The aim here is to find the biaxial strain in the (11-20) plane at which the Fermi velocity of AuSn (NiAs type) comes to 11.71 ×10⁵ m/s, within 0.02 ×10⁵ m/s. Each step is an r2SCAN calculation run in the unnamed plane-wave code. Since calculations could be done at 0, +1, +2 and +3 % only, the question must be answered among these values.

At +3 %, the starting point, the result is 11.49 ×10⁵ m/s.

The first run used a setting at the end of the available range, and its result was too low. Only settings on one side therefore remain, and the next to try is +2 %, which gives 11.70 ×10⁵ m/s.

This is within the tolerance, so the search ends here.